This section searches 10 crystals of three elements for a lattice thermal conductivity at 300 K of 16.3 W/(m K) within 3.0 W/(m K). Each candidate is calculated in turn with PET-MAD-S 1.6 in UPET. The following table shows the transverse speed of sound of each candidate, taken from earlier calculations.

```
candidate  structure  transverse speed of sound (km/s)
CdHgS2          P3m1                               1.5
InAlSb2          R3m                               2.1
MgZn4O5        I-4m2                               2.8
ScAlAs2         P3m1                               1.8
GaInN2          P3m1                               3.4
BaCd2As2       P-3m1                               2.1
Ga2In3N5        Imm2                               3.3
GaAlAs2         P3m1                               3.0
ScGa5N6         P3m1                               3.8
SiGe5N8         R-3m                               5.4
```

For crystals of three elements, earlier results link a higher transverse speed of sound to a mostly higher lattice thermal conductivity at 300 K, and the search relies on this link.

The first candidate is CdHgS2, and its lattice thermal conductivity at 300 K comes out as 1.5 W/(m K). Since the result is too low, the next candidate has a higher transverse speed of sound. We choose InAlSb2 (2.1 km/s) and obtain 14.5 W/(m K). The result matches the target within the tolerance, which identifies this crystal as the one sought.